## A wanted mean nearest-neighbour distance for GaCuO2 (Cmc2_1), reached by changing the biaxial strain in the (001) plane

At which biaxial strain in the (001) plane does the mean nearest-neighbour distance of GaCuO2 (Cmc2_1) come to 1.903 Å? The tolerance is 0.001 Å. Runs are done with rev-vdW-DF2 in VASP 6.6.1. The available settings are -1.5, -0.75, 0, +0.75 and +1.5 %. No others can be run.

Starting point: 0 %. Result: 1.908 Å.

The value so far is too high. It is known that stretching a crystal usually moves its atoms apart. So the next setting is -1.5 %. It gives 1.903 Å.

The target was 1.903 Å. This result is within the tolerance. No further runs are needed.